The pressure that gives TiH2 (I4/mmm) a chosen basal-plane Drude plasma energy

The task is to find the pressure that brings the basal-plane Drude plasma energy of TiH2 (I4/mmm) to 3.279 eV, within 0.007 eV. Each run uses r2SCAN in the unnamed code. Runs are possible at 0, 2.5, 5 and 7.5 GPa only.

The search begins at 2.5 GPa, which yields 3.229 eV. The result lies below the target. A second run at 5 GPa shows the direction and gives 3.284 eV. With this result inside the tolerance, the search concludes after two runs.